**Finding a crystal with a wanted minimum optical phonon frequency among crystals that contain aluminium**

This search goes through 8 crystals that contain aluminium to find one with a minimum optical phonon frequency of 69 cm⁻¹, within 2 cm⁻¹. The minimum optical phonon frequency is calculated with PET-OMat-S in UPET 0.3.1, one candidate at a time.

The table below collects the bulk modulus for all candidates, known from earlier calculations.

```
candidate	structure	bulk modulus (GPa)
AlCoNiRu	F-43m	188
Eu2AlHg	Heusler	34
Al5Cu4Au	C2/m	110
Zr4Al2CN	P-3m1	123
Ta2Al5Rh	P4/mmm	141
Al3SbPN	P3m1	72
AlGa3Sb2P6	P1	56
Al3AsPN	Imm2	95
```

Since earlier results for crystals that contain aluminium show that a higher bulk modulus mostly comes with a higher minimum optical phonon frequency, the bulk modulus gives us a hint about where to look. The first candidate is Al5Cu4Au, and its minimum optical phonon frequency comes out as 73 cm⁻¹. The value lies above the target. A crystal with a lower bulk modulus is therefore next: Al3AsPN, whose bulk modulus is 95 GPa. It gives 101 cm⁻¹. The result for Al3AsPN moved away from the target, against the rule of thumb. So bulk modulus is not all that counts, and the search continues. Because the result is too high, we choose AlGa3Sb2P6, whose bulk modulus of 56 GPa is lower. Its result is 48 cm⁻¹. A straight line through the last two results puts the target at a bulk modulus of about 71 GPa. Among the crystals left, Al3SbPN comes nearest (72 GPa), and it gives 68 cm⁻¹. That value is close enough to the target of 69 cm⁻¹, and this crystal is the one the search was after. It took four runs.